## Rb2PtI6 (Fm-3m): finding the biaxial strain in the (001) plane that gives the wanted strain normal to the plane

At what biaxial strain in the (001) plane does the strain normal to the plane of Rb2PtI6 (Fm-3m) reach -3.864 %, within 0.300 %? We answer this with r2SCAN calculations in VASP 6.6.1. Only a fixed set of settings can be run: -3, -1.5, +1.5 and +3 %.

The first run, at -3 %, gives 2.943 %. The last value was too high. Since a crystal that is stretched in a plane usually gets thinner across it, the right move is toward -1.5 %. The result there is 1.564 %. The linear estimate from the last two runs is about +4.4 %. The nearest setting is +3 %. There we get -3.736 %. The search ends here, after three runs, since this result meets the target within the tolerance.

Here are all the runs from above, in the order in which they were done.

<table>
<tr><th>strain (%)</th><th>normal strain (%)</th></tr>
<tr><td>-3</td><td>2.943</td></tr>
<tr><td>-1.5</td><td>1.564</td></tr>
<tr><td>3</td><td>-3.736</td></tr>
</table>